Finding the pressure that gives ZrNb5N6 (Cmmm) the wanted lattice parameter a

To find the pressure that brings the lattice parameter a of ZrNb5N6 (Cmmm) to 4.428 Å, within a tolerance of 0.003 Å, a sequence of PET-MAD-S 1.6 calculations was run with UPET. It should be kept in mind that the available settings are limited to 0, 3, 6, 9 and 12 GPa.

At 12 GPa, the initial calculation yields 4.369 Å. The result so far was too low, and since pressure usually shortens the lattice parameters, the next run used 9 GPa, which gave 4.382 Å. A linear estimate based on the two latest runs gives roughly −1.6 GPa, and the calculation at the closest available setting, 0 GPa, returns 4.428 Å. The result is therefore close enough to the target, and the search concluded after three runs.